## Tuning the biaxial strain in the (001) plane to reach a chosen minimum direct gap in Na2SO4 (Fddd)

Take Na2SO4 (Fddd). We change its biaxial strain in the (001) plane until the minimum direct gap is 5.05 eV, within 0.01 eV. The calculations are WC, done in SIESTA 5.4.2. The catch is that runs exist for 0, +1.5, +3 and +4.5 % and for nothing in between.

The first run is at +4.5 %. It gives 4.76 eV. At the extreme setting used first, the computed value is too low. The remaining settings lie on a single side, and +3 % is taken next. It gives 4.85 eV. A linear estimate from the last two points puts the target near −0.3 %. We run at 0 %, the closest available setting. That gives 5.05 eV. That is close enough to the target. The search took three runs.